I want to find the pressure at which AlIn6Sb4P3 (R3m) has a volume per atom of 28.953 Å³, within 0.040 Å³. For this, I run PBEsol calculations in VASP. The set of settings I can compute is fixed to 0, 0.5, 1 and 1.5 GPa, and no other setting can be checked.

The first run, at 0.5 GPa, gives 29.502 Å³. The last run left the value too high. Given that pressure lowers the volume per atom, the next setting should be 1 GPa. With it I get 29.232 Å³. From a straight line through the last two results, I expect the target near 1.52 GPa. At 1.5 GPa, the nearest setting I can use, the result is 28.981 Å³. This is within the tolerance, so I stop here.